### Screening the substitution energy of antimony-doped crystals

The candidates are 14 antimony-doped crystals, and the target is a substitution energy of 1.42 eV, within 0.07 eV. Calculations with r2SCAN in VASP treat them one at a time. For each candidate, the change in volume per atom is known from earlier calculations and appears in the following table.

| candidate | crystal structure | defect | change in volume (%) |
|---|---|---|---|
| YAl2Ge2 | P-3m1 | Sb-doped, cell of 30 atoms | 2.29 |
| NaSnN | P6_3mc | Sb-doped, cell of 24 atoms | 0.17 |
| Zn2TeSe | P-4m2 | Sb-doped, cell of 32 atoms | 1.16 |
| In2CuAsSe2 | I-4m2 | Sb-doped, cell of 30 atoms | 1.38 |
| MgGeP2 | I-42d | Sb-doped, cell of 32 atoms | 2.25 |
| Cd3Hg3Te4S2 | Pm | Sb-doped, cell of 24 atoms | -0.55 |
| Pb6Te2Se3S | P3m1 | Sb-doped, cell of 36 atoms | -0.28 |
| YScPt2Bi2 | P-4m2 | Sb-doped, cell of 24 atoms | -0.77 |
| Si5Ge9 | R3m | Sb-doped, cell of 42 atoms | 1.53 |
| Al4GaInAs6 | C222 | Sb-doped, cell of 24 atoms | 2.23 |
| Al2Se3 | R3 | Sb-doped, cell of 40 atoms | 2.18 |
| SiGeO4 | Cmmm | Sb-doped, cell of 24 atoms | 5.99 |
| TaNbMo4P6 | Cm | Sb-doped, cell of 24 atoms | 2.95 |
| MoSiAs | P4/nmm | Sb-doped, cell of 24 atoms | 3.24 |

Earlier results for antimony-doped crystals show that those with a larger change in volume per atom mostly have a higher substitution energy, and this guides the choice of candidates.

For Sb-doped MgGeP2, the first candidate, the result is 1.63 eV. The value is too high, which points to a smaller change in volume per atom. The next candidate, Sb-doped Al2Se3 at 2.18 %, gives 2.01 eV. With Sb-doped Al2Se3, the result moved the wrong way, a sign that the change in volume per atom does not determine everything. The search proceeds nonetheless. With the result above the target, the search moves to a smaller change in volume per atom and takes Sb-doped In2CuAsSe2 (1.38 %), which gives 1.54 eV. From a linear estimate, the target should correspond to a change in volume per atom of about 1.18 %. Next is Sb-doped Zn2TeSe, whose change in volume per atom of 1.16 % is nearest to that, giving 2.25 eV. The step to Sb-doped Zn2TeSe led away from the target, against the rule of thumb, so the change in volume per atom cannot be the whole story. The search carries on. A value that is too high calls for a smaller change in volume per atom, so Sb-doped Cd3Hg3Te4S2, whose change in volume per atom is -0.55 %, is calculated next, giving 1.38 eV. This crystal is the one sought, which ends the search after five runs.